Calculations with PBE in VASP are made for one candidate at a time, to find which of 12 crystals of space group C2 that contain oxygen has a band gap of 3.18 eV within 0.07 eV. Earlier calculations give the following values of the mean nearest-neighbour distance for the candidates.

\begin{tabular}{lr}
\hline
candidate & mean nearest-neighbour distance (Å) \\
\hline
CsRbTl2Bi4O8 & 2.29 \\
HfSn3O8 & 1.95 \\
Lu2Y2S5O & 2.49 \\
B3BiO6 & 1.46 \\
CaZrNb2O8 & 1.95 \\
In2AsPO8 & 1.72 \\
BaZn3Pb2O6 & 2.10 \\
ZnCdP2O7 & 1.66 \\
Zr6SiGeO16 & 1.93 \\
Ag4SiCO6 & 1.68 \\
NaYC2O6 & 1.51 \\
SiGe2SnO8 & 1.73 \\
\hline
\end{tabular}

Earlier results for crystals of space group C2 that contain oxygen show that a larger mean nearest-neighbour distance mostly goes with a smaller band gap. This is used to guide the choice. A band gap of 2.36 eV is obtained for the first candidate, Lu2Y2S5O. This is too low, so a crystal with a smaller mean nearest-neighbour distance is taken next: CsRbTl2Bi4O8, with 2.29 Å. It gives 2.24 eV. The result for CsRbTl2Bi4O8 moved away from the target, against the rule of thumb, so the mean nearest-neighbour distance is not all that counts. The search is continued. As the value is too low, HfSn3O8 is calculated next, its mean nearest-neighbour distance being smaller at 1.95 Å. The result is 2.56 eV. The value lies below the target. The next candidate, SiGe2SnO8, has a smaller mean nearest-neighbour distance (1.73 Å) and yields 2.84 eV. The last two results, joined by a straight line, suggest a mean nearest-neighbour distance of about 1.46 Å. Among those left, B3BiO6 (1.46 Å) is closest, and it gives 3.94 eV. Linear estimation from the last two results gives a mean nearest-neighbour distance of about 1.65 Å. The nearest remaining candidate, ZnCdP2O7 (1.66 Å), is calculated and gives 3.22 eV. The crystal sought is thus found after six runs.